Sought is the one among 9 crystals of space group I-4m2 whose band gap equals 1.772 eV within 0.090 eV. Each candidate is calculated in turn with MS2 using GPAW 26.7.0. Before these calculations, all structures had been relaxed with PBEsol. Known values of mean atomic mass for all candidates:

```
candidate	mean atomic mass (u)
Sc2TeSe2	75.09
MgScS2I	52.06
AlIn2Sb3	103.65
YTaO4	55.64
MgScSe2I	70.82
HfGe2SnO8	47.54
ZrHfSi2O8	37.82
MgScTe2I	90.27
GaIn2P3	65.38
```

Guiding the choice is a trend seen in earlier results for crystals of space group I-4m2: a higher mean atomic mass mostly goes with a smaller band gap. The first candidate is ZrHfSi2O8, with a band gap of 5.245 eV. The next candidate, Sc2TeSe2, has a higher mean atomic mass (75.09 u), as the last result was too high. It gives 0.349 eV. A straight line through the last two results puts the target at a mean atomic mass of about 64.26 u. Of the candidates left, GaIn2P3 comes nearest (65.38 u), and it gives 1.300 eV. Next is YTaO4, with a mean atomic mass of 55.64 u, closest among the remaining candidates to the estimate of 60.56 u from a straight line through the last two results. It gives 2.792 eV. No untried candidate has a mean atomic mass between 55.64 u and 65.38 u, which is where the results and the search rule place the wanted crystal. The search therefore stops here. Of the crystals computed, GaIn2P3 came closest, with 1.300 eV.